Task: find the pressure at which the volume per atom of LiInO (P4/mmm) reaches 12.685 Å³, within 0.080 Å³. Each run calculates the volume per atom with PW91 in GPAW 26.7.0. Each run must use one of the following settings: 0, 2.5, 5, 7.5 and 10 GPa.

Run 1 at 5 GPa: 12.982 Å³.
So far the value is too high. Given that pressure lowers the volume per atom, 7.5 GPa is run next and produces 12.640 Å³.
The tolerance is met, which completes the search after two runs.